### Searching crystals that contain gallium for a chosen band gap

We look for a crystal with a band gap of 4.379 eV within 0.060 eV among 9 crystals that contain gallium. Each candidate gets its own LDA calculation in GPAW 26.7.0.

The mean atomic mass is known beforehand for every candidate, as the table shows.

\begin{tabular}{lr}
\hline
candidate & mean atomic mass (u) \\
\hline
GaWBiO6 (P312) & 62 \\
GaAuTeSe (I2\_12\_12\_1) & 118 \\
Ca2TaGaO6 (I4/m) & 43 \\
AlGa2InSb4 (P3m1) & 96 \\
AlGa2SbP2 (I-4m2) & 58 \\
GaAuTe2 (P-3m1) & 130 \\
Ga5As4P (Imm2) & 68 \\
Ga7Pt3 (Im-3m) & 107 \\
Ga2CdS4 (spinel) & 54 \\
\hline
\end{tabular}

For crystals that contain gallium, earlier results link a higher mean atomic mass mostly to a smaller band gap. We pick candidates with this in mind.

A first calculation for Ga7Pt3 yields 0.000 eV. The result falls short of the target. Next comes Ga2CdS4, whose mean atomic mass is lower at 54 u, and it yields 1.433 eV. That is too low, so we take a crystal with a lower mean atomic mass: Ca2TaGaO6, with 43 u. It gives 4.396 eV. The result satisfies the target 4.379 eV, so the search ends here. It takes three runs.